The biaxial strain in the (001) plane at which LaTaO4 (Cmc2_1) attains a minimum direct gap of 3.264 eV, within 0.005 eV, is sought through calculations with WC in SIESTA. The runs are restricted to 0, +1.2, +2.4 and +3.6 %.

At 0 % the result is 3.330 eV. A value above the target at the outermost setting leaves settings on one side only. The next, +2.4 %, yields 3.264 eV. The target of 3.264 eV is thus met within the tolerance.